For Si (diamond), the thickness of a hydrogen-capped film with (111) faces is sought that gives an electron affinity of 3.52 eV, with a tolerance of 0.02 eV. All runs use HSE06@PBE in GPAW. Structural relaxation preceded these calculations and was done with r2SCAN. Only the settings 6.3, 9.4, 12.6 and 15.7 Å are available for the calculations.

First setting: 15.7 Å. Result: 3.56 eV.

The first run used an end setting of the range and its result was too high, so only settings on one side remain. The next is 12.6 Å, which gives 3.51 eV. This is within the tolerance, and the search ends.